The target is a formation energy of -0.178 eV/atom for Ge3PbSe3S (Pm), with a tolerance of 0.008 eV/atom. The setting to be varied is the share of Se replaced by Te. All runs use rev-vdW-DF2 in VASP. Only the settings 0, 33.3, 66.7 and 100 % can be computed. Values between them are not available.

The search starts at 33.3 %, which gives -0.281 eV/atom.
The result lies too low. A single run cannot tell us the direction. A second run at 0 % gives -0.335 eV/atom.
A linear estimate from the last two results points to about 97 %. We take the closest setting, 100 %, and obtain -0.175 eV/atom.
The result is close enough to -0.178 eV/atom. The search is complete after three runs.